## Selecting from crystals of space group Cc that contain oxygen by shear modulus

The workflow calculates the shear modulus of 8 crystals of space group Cc that contain oxygen, one at a time. It stops when a result lies within 2 GPa of 13 GPa. The calculations use PBEsol in the unnamed code. The table below gives the known formation energy of each candidate. The values are taken from earlier calculations.

| candidate | formation energy (eV/atom) |
|---|---|
| TiSiN2O | -1.7599 |
| Sc4Ga2Ge3O15 | -2.5547 |
| TiGeN2O | -1.2133 |
| HfSiN2O | -1.8810 |
| ZrSiN2O | -1.8541 |
| NaH3SO5 | -1.4556 |
| NaH3SeO5 | -1.1227 |
| SiSnN2O | -0.9808 |

For crystals of space group Cc that contain oxygen, earlier results show a trend. Where the formation energy is higher, the shear modulus is mostly lower. The choice of candidates follows this trend.

1. The search begins with HfSiN2O, which gives a shear modulus of 52 GPa.
2. Since the value is too high, the next crystal needs a higher formation energy. NaH3SeO5 has a formation energy of -1.1227 eV/atom. Its calculated value is 12 GPa.

NaH3SeO5 gives 12 GPa. This meets the target of 13 GPa. The search took two runs.